Locating the strain along [001] under uniaxial stress at which Ge3N4 (Fd-3m) attains a target density

We determine the strain along [001] under uniaxial stress at which the density of Ge3N4 (Fd-3m) reaches 6.420 g/cm³ to within 0.008 g/cm³, using PBEsol calculations in GPAW 26.7.0. The search is restricted to the discrete settings -1.5, 0, +1.5 and +3 %.

Starting at -1.5 %, we obtain 6.522 g/cm³. The result to date is too high. It is established that stretching a crystal usually lowers its density, so the search continues with +1.5 %, for which a value of 6.445 g/cm³ is obtained. From a linear estimate through the last two points, the target should lie at roughly +2.5 %. At +3 %, the closest available setting, we obtain 6.404 g/cm³. The search terminates without success. The settings +1.5 % and +3 %, which are neighbours in the available range, bracket 6.420 g/cm³ without either meeting the tolerance. Of these, +3 % comes closest, with 6.404 g/cm³, and linear interpolation suggests approximately +2.4 %.